Candidates: 12 crystals that contain arsenic. The effective electron mass of each is calculated in turn with r2SCAN+D3(BJ) in VASP until one reaches 1.1 mₑ within 0.1 mₑ.

Known band gaps of the candidates, from earlier calculations, are as follows.

| candidate | structure | band gap (eV) |
|---|---|---|
| InB3As2N2 | Imm2 | 0.636 |
| As2S3 | P2_1/c | 2.145 |
| Ag6AsPS6 | R3 | 1.283 |
| As2Te2Se | R-3m | 0.606 |
| AsPO4 | Pnma | 5.422 |
| CaSbAsO6 | P312 | 3.889 |
| As2Te3 | Pnma | 0.328 |
| As2S3 | Pnma | 1.333 |
| As2Se3 | Pnma | 0.884 |
| AlBAsN | P-6m2 | 0.845 |
| Al4Sb3As | P-43m | 1.162 |
| SbAs3Se6 | Pmc2_1 | 0.606 |

Guide for crystals that contain arsenic: a larger band gap mostly means a larger effective electron mass, according to earlier results.

The first candidate is Al4Sb3As, with an effective electron mass of 0.2 mₑ. The last value is too low. Moving to a larger band gap, the next candidate is AsPO4, with 5.422 eV. It gives 1.2 mₑ. This crystal satisfies the requirement, so no further candidates are checked. Total: two runs.